## Finding the share of P replaced by As that gives VP (NiAs type) its wanted density of states near the Fermi level

For VP (NiAs type), we search for the share of P replaced by As that brings the density of states near the Fermi level to 0.687 states/eV per atom, within 0.005 states/eV per atom. Each run uses WC in FLEUR. A relaxation with PBEsol precedes these calculations and supplies the structures. Only the settings 0, 33.3, 50, 83.3 and 100 % are available for a run, and the search stays within them.

A first run at 100 % returns 0.724 states/eV per atom. The search starts at the end of the available range, but the value there is too high. As a result, every remaining candidate lies on one side, and 50 % comes next. It yields 0.688 states/eV per atom. With this value inside the tolerance, no further run is needed.